### Which of the crystals that contain magnesium has the volume per atom we want

The task is to find, among 12 crystals that contain magnesium, a crystal with a volume per atom of 17.0 Å³, to within 0.7 Å³, calculating one candidate at a time with PBEsol in VASP. To guide the choice, this is the mean atomic mass of every candidate, already known:

| candidate | mean atomic mass (u) |
|---|---|
| MgCdS2O8 (Amm2) | 27 |
| MgCdAsCl (P-6m2) | 62 |
| Mg2Ni (I4/mcm) | 36 |
| MgCd2Se2S (P3m1) | 73 |
| Mg2Zn2SiSnO8 (C2/m) | 32 |
| Mg2Ag4Ge2Te5S3 (P1) | 85 |
| Mg3Cd2Se2S3 (R3m) | 55 |
| Mg2AlTlBr8 (Cmmm) | 77 |
| MgHg4Te5 (I-4m2) | 146 |
| Mg5Se2S3 (R3m) | 38 |
| LuMg2B6 (Cmmm) | 32 |
| YMg2B6 (Cmmm) | 22 |

So, going by earlier results for crystals that contain magnesium, a higher mean atomic mass mostly means a larger volume per atom, and that is how the candidate is chosen.

First up is MgCdS2O8, which gives 11.8 Å³. The value is too low. The next choice is therefore Mg3Cd2Se2S3, which has a higher mean atomic mass of 55 u, and its result is 24.9 Å³. Following a straight line through the last two results lands at a mean atomic mass near 38 u. Mg5Se2S3, at 38 u, is the nearest remaining match, and it gives 23.9 Å³. We're above the target, so we pick Mg2Zn2SiSnO8, whose mean atomic mass of 32 u is lower. That gives 10.8 Å³. We're below the target, so we pick Mg2Ni, whose mean atomic mass of 36 u is higher. That gives 16.7 Å³. So this is the crystal we were looking for.